Matching a target density among crystals of space group Cmmm

Among 12 crystals of space group Cmmm, which one reaches a density of 7.19 g/cm³, within 0.50 g/cm³? Calculations with TPSS in VASP 6.6.1 go through them one at a time.

Already known for all candidates is the mean atomic mass, listed below.

```json
[
  {"candidate": "NbSi", "mean atomic mass (u)": 60.50},
  {"candidate": "AgAu2", "mean atomic mass (u)": 167.27},
  {"candidate": "NaLiTa2Se6", "mean atomic mass (u)": 86.57},
  {"candidate": "Ni5Si3", "mean atomic mass (u)": 47.21},
  {"candidate": "BiSbO4", "mean atomic mass (u)": 65.79},
  {"candidate": "CuIr", "mean atomic mass (u)": 127.88},
  {"candidate": "InWO4", "mean atomic mass (u)": 60.44},
  {"candidate": "TiSiO4", "mean atomic mass (u)": 23.32},
  {"candidate": "W2MoS9", "mean atomic mass (u)": 62.68},
  {"candidate": "AgW", "mean atomic mass (u)": 145.86},
  {"candidate": "HfGeO4", "mean atomic mass (u)": 52.52},
  {"candidate": "AgRe", "mean atomic mass (u)": 147.04}
]
```

Previous results for crystals of space group Cmmm point to a simple pattern. Where the mean atomic mass is higher, the density is mostly higher as well, and the search follows that.

For the first candidate, TiSiO4, the calculated density is 4.18 g/cm³. That is too low, so a crystal with a higher mean atomic mass is next: InWO4, whose mean atomic mass is 60.44 u. It gives 8.09 g/cm³. A linear estimate from the last two results points to a mean atomic mass of about 51.90 u. The closest remaining candidate is HfGeO4 (52.52 u), which gives 7.78 g/cm³. The result is above the target. Moving to a lower mean atomic mass, we try Ni5Si3 (47.21 u), which gives 7.32 g/cm³. This crystal fits the target, and the search ends here.